This section determines which biaxial strain in the (0001) plane brings the density of TaN (WC type) to 14.763 g/cm³ within 0.060 g/cm³, using PBE in SIESTA. Calculations are available only at -2.4, -1.2, 0, +1.2 and +2.4 %.

The initial run is made at +1.2 % and gives 14.488 g/cm³. So far the value is too low. It is known that stretching a crystal usually lowers its density. The next run accordingly used 0 % and obtained 14.774 g/cm³. With this result inside the tolerance, the search is complete. The runs, interpolated, suggest that exactly 14.763 g/cm³ corresponds to about +0.05 %.